This part of the data set asks at which pressure the maximum zone-centre phonon frequency without LO shift of Y2CdS4 (spinel) reaches 338.71 cm⁻¹, within 0.50 cm⁻¹. The answer comes from calculations with r2SCAN in the unnamed plane-wave code. Within this data set, results can only be looked up at 0, 0.5, 1 and 1.5 GPa.

At 0 GPa, the first calculation gives 335.34 cm⁻¹. The search started at one end of the available settings. That first value is too low, so the remaining candidates all lie on one side, and 0.5 GPa comes next. Its result is 338.86 cm⁻¹. This meets the target of 338.71 cm⁻¹ within the tolerance. The search took two runs in total. By interpolation between the runs, the setting that gives exactly 338.71 cm⁻¹ is about 0.479 GPa.